**The share of Mo replaced by Ag at which MoP2 (Cmc2_1) reaches a given lattice parameter c**

The task here is to find the share of Mo replaced by Ag at which the lattice parameter c of MoP2 (Cmc2_1) comes to 5.0009 Å, within 0.0060 Å. We answer it by calculation with PBEsol in the unnamed plane-wave code. We are restricted to the settings 0, 8.33, 12.5 and 25 %, since these are the only ones for which calculations can be run.

The search starts at 0 %, where the calculation gives 4.9524 Å.

Because the opening run used a setting at the end of the range and fell short, every remaining candidate lies on a single side of it. We take 12.5 % next and obtain 5.0023 Å.

With this result inside the tolerance, the search is complete. It took two runs.